The task is to find a crystal among 9 crystals of space group I-4 that contain phosphorus whose elastic constant C44 is 30.79 GPa. A deviation of 1.00 GPa is allowed. We calculate one candidate after another with PET-OMat-S in UPET 0.3.1.

The table below lists the formation energy of each candidate from earlier calculations.

\begin{tabular}{lr}
\hline
candidate & formation energy (eV/atom) \\
\hline
CdGe2SnP4 & 0.0534 \\
LiAlSn2P4 & -0.2979 \\
Al4SbAsP2 & -0.4431 \\
MgCdSn2P4 & -0.2220 \\
AlGa4P5 & -0.4618 \\
NaGe2BiP4 & 0.0157 \\
Cu2SiSnP4 & -0.0816 \\
SrCdSn2P4 & -0.2489 \\
AgGe2BiP4 & 0.1005 \\
\hline
\end{tabular}

Earlier data on crystals of space group I-4 that contain phosphorus help here. In these, the elastic constant C44 is mostly lower where the formation energy is higher. This tells us which candidate to try.

1. First comes CdGe2SnP4. The calculated elastic constant C44 is 6.62 GPa.
2. This is too low. So we pick a crystal with a lower formation energy: MgCdSn2P4, with −0.2220 eV/atom. It gives 39.95 GPa.
3. Draw a straight line through the last two points. It meets the target at a formation energy of about −0.1463 eV/atom. We take Cu2SiSnP4, with −0.0816 eV/atom, which gives 31.30 GPa.

The tolerance is met. We have found the crystal we were looking for.